The biaxial strain in the (0001) plane is varied for Ga3InS4 (P3m1). The aim is a band gap of 1.576 eV, with a tolerance of 0.020 eV. VASP 6.6.1 computes each run with r2SCAN+rVV10. The search is limited to the settings -1, 0, +1 and +2 %.

The search begins at +2 %. This gives 1.350 eV. An extreme setting was tried first. The value there is too low. Only one direction is left open. Setting 0 % is run next. It yields 1.710 eV. From the last two runs, a straight line gives about +0.7 %. We take +1 %, the nearest setting. It returns 1.565 eV. This matches the target of 1.576 eV within the tolerance. The search ends after three runs.